Matching a target ionisation energy among films that contain gallium

Which of 8 films that contain gallium has an ionisation energy of 5.376 eV, within 0.010 eV? The ionisation energy is calculated for one candidate at a time, with HSE06 in VASP. Before these calculations, all structures were relaxed with r2SCAN.

The band gap of each candidate is known from earlier calculations and is listed below.

```
candidate           crystal structure    film  band gap (eV)
GaIn4Sb3As2(010)                   Cm   4.4 Å            1.8
Al2GaInSb4(010)                    Cm   8.8 Å            1.3
AlGa2Sb2As(11-20)                P3m1   8.5 Å            1.4
GaN(110)                    rock salt  10.5 Å            0.8
Al4GaSb2As3(11-20)                R3m   8.3 Å            1.5
Al2GaSb3(11-20)                  P3m1   4.3 Å            2.0
Ga3In2SbAs4(11-20)                R3m   8.4 Å            1.6
GaSb(10-10)                  wurtzite   3.7 Å            1.9
```

Among films that contain gallium, a larger band gap mostly goes with a higher ionisation energy, according to earlier results. The search uses this to choose the next candidate.

1. We start with Al2GaSb3(11-20), which gives 5.487 eV.
2. To bring the value down, the search moves to a smaller band gap. With 1.6 eV, Ga3In2SbAs4(11-20) is chosen, and it gives 5.240 eV.
3. Next comes GaIn4Sb3As2(010), whose band gap of 1.8 eV is closest to the linear estimate of 1.8 eV. Its result is 5.310 eV.
4. A linear estimate from the last two results places the target near a band gap of 2.0 eV. The closest remaining candidate is GaSb(10-10) (1.9 eV), which yields 5.377 eV.

This crystal is the one that was looked for, and the search ends here.